**Finding the number of layers at which MoS2 (P6_3/mmc) reaches a given ionisation energy**

At which number of layers does the ionisation energy of MoS2 (P6_3/mmc) come to 6.096 eV, to within 0.040 eV? We answer this question with HSE06@PBE calculations in GPAW. All structures entered the calculations in the form obtained from an earlier relaxation with PBE+D3(BJ). Only the settings 1, 2, 3 and 5 layers may be used for runs. Intermediate values are not accessible.

Starting at 2 layers, we obtain 5.619 eV. The result lies below the target. To learn in which direction to move, we make a second run at 3 layers and obtain 5.488 eV. The result moved away from the target. A run on the opposite side, at 1 layer, yields 6.111 eV. This agrees with the target within the tolerance, and the search concludes.